## On the biaxial strain in the (0001) plane needed for a given mean nearest-neighbour distance in Co3NiSi4 (R3)

Calculations with PET-OMAD-S in UPET 0.3.1 are used to find at which biaxial strain in the (0001) plane the mean nearest-neighbour distance of Co3NiSi4 (R3) comes to 2.290 Å, within 0.002 Å. Runs could be performed at -3, -2, -1 and 0 % and at no other settings.

At 0 %, the first run yields 2.302 Å. Here the value was too high, and stretching a crystal usually moves its atoms apart. The next setting chosen on that basis was -1 %, giving 2.289 Å. The result falls within the tolerance, which concluded the search. Interpolating between the runs places the exact value of 2.290 Å at about -0.92 %.